### Matching a wanted band gap among crystals that contain aluminium

We have 12 crystals that contain aluminium and want one with a band gap of 0.729 eV, allowing 0.090 eV. Calculations with LDA in SIESTA are made for one candidate at a time. The atomic positions and cell shapes come from an earlier relaxation with PBE.

For every candidate the mean atomic mass is known beforehand, and we list it below.

| candidate | mean atomic mass (u) |
|---|---|
| AlInAs2 (P-4m2) | 72.9 |
| Al3SbAs2 (P3m1) | 58.8 |
| ScAlGa2N4 (P4mm) | 33.4 |
| AlCo2Ni2Si7 (Fmm2) | 38.2 |
| Ta3Al5 (P4/mmm) | 84.7 |
| InAlSb2 (R3m) | 96.3 |
| TiTa2NbAl12 (Pmmm) | 51.7 |
| TaAlO4 (Cmc2_1) | 45.3 |
| Al5GaAs5P (Cm) | 50.9 |
| AlGa3O6 (Cm) | 33.2 |
| AlInB2N4 (R3m) | 27.4 |
| ScAlN2 (R-3m) | 25.0 |

We let earlier results for crystals that contain aluminium guide the choice. In those, a higher mean atomic mass mostly came with a smaller band gap.

First we calculate AlGa3O6 and find 2.260 eV.

This is too high, so we turn to a crystal with a higher mean atomic mass: AlInAs2, whose mean atomic mass is 72.9 u. It gives 0.374 eV.

Joining the last two results by a straight line, we expect the target at a mean atomic mass near 65.4 u. The closest remaining candidate is Al3SbAs2 (58.8 u), which gives 0.532 eV.

The last two results, joined by a straight line, reach the target at a mean atomic mass of roughly 41.2 u. AlCo2Ni2Si7, with 38.2 u, is the nearest candidate left, and its result is 0.000 eV.

Here the rule of thumb fails: the result for AlCo2Ni2Si7 moved away from the target. The mean atomic mass alone does not fix the outcome, and we keep searching. We fall short of the target, so the next candidate is ScAlGa2N4, with a lower mean atomic mass of 33.4 u. Its result is 0.745 eV.

The search is finished, since this crystal comes close enough to 0.729 eV. It took five runs.